Searching films with (11-20) faces for a wanted surface energy

Question: which of 9 films with (11-20) faces reaches a surface energy of 0.35 J/m², to within 0.03 J/m²? Candidates are run one after another with PBEsol in VASP. From earlier calculations, the candidates have the following values of mean nearest-neighbour distance:

| candidate | crystal structure | film | mean nearest-neighbour distance (Å) |
|---|---|---|---|
| Zn2PI(11-20) | R3m | 6.0 Å | 2.35 |
| BaZrS3(11-20) | P3m1 | 4.5 Å | 2.49 |
| ZrVC2(11-20) | R-3m | 4.7 Å | 2.07 |
| Bi(11-20) | R-3m | 4.5 Å | 3.03 |
| MgZn3O4(11-20) | R3m | 8.1 Å | 1.92 |
| Al5SbAs4(11-20) | R3m | 4.1 Å | 2.43 |
| AlIn2Sb3(11-20) | P3m1 | 6.8 Å | 2.74 |
| PdTeSe(11-20) | P3m1 | 3.9 Å | 2.52 |
| MgSe(11-20) | wurtzite | 6.3 Å | 2.52 |

In earlier results for films with (11-20) faces, the ones with a larger mean nearest-neighbour distance have mostly had a lower surface energy. We use this to pick the next candidate. We start with MgSe(11-20), which gives 0.50 J/m². The result is above the target, so the next candidate should have a larger mean nearest-neighbour distance. AlIn2Sb3(11-20), with 2.74 Å, comes out at 0.50 J/m². Since that is too high, we pick Bi(11-20), whose mean nearest-neighbour distance is larger at 3.03 Å. Its result is 0.33 J/m². So this is the crystal we were looking for.